Which of 11 zinc vacancies has a defect formation energy of 4.04 eV, within 0.10 eV? Candidates are calculated one at a time with PET-OMat-S in UPET 0.3.1. Previous calculations give the outward shift of the neighbours of all candidates. They are shown in the following table.

```
candidate   crystal structure                                                                                 defect  mean outward shift of neighbours (Å)
Zn2SeS                   P3m1                                             Zn vacancy (site 6 of 6), cell of 35 atoms                                −0.146
MgZn3O4                    Cm  Zn vacancy (site 1 of 3), −2.4% biaxial strain in the (11-20) plane, cell of 31 atoms                                 0.119
MgZn2O3                 P-3m1                   Zn vacancy, +3% biaxial strain in the (0001) plane, cell of 23 atoms                                 0.130
MgZn3Cd2O6                 C2                                             Zn vacancy (site 1 of 2), cell of 35 atoms                                 0.359
ZnHgSe2                   R3m                                                           Zn vacancy, cell of 27 atoms                                −0.058
MgZnO2                   C2/m                                                           Zn vacancy, cell of 47 atoms                                 0.136
ZnCd3Se2S2                 Cm                                                           Zn vacancy, cell of 31 atoms                                −0.126
MgZn4CdO6                P3m1                                             Zn vacancy (site 1 of 4), cell of 35 atoms                                 0.375
ZnCdTe2                   R3m                                                           Zn vacancy, cell of 27 atoms                                −0.098
Zn4Te2SeS                P3m1                                    Zn vacancy (next to 3 S and 1 Te), cell of 31 atoms                                −0.025
ZnCd2TeSeS               Pmm2                                    Zn vacancy (next to 2 S and 2 Te), cell of 23 atoms                                −0.028
```

Earlier results for zinc vacancies show that those with a larger outward shift of the neighbours mostly have a higher defect formation energy. This guides the choice among the candidates.

Starting with the Zn vacancy in MgZn3Cd2O6, the result is 5.46 eV. Since the value is too high, the Zn vacancy in MgZnO2 is taken next for its smaller outward shift of the neighbours of 0.136 Å. The result is 3.99 eV. This crystal meets the target within the tolerance. The search is complete.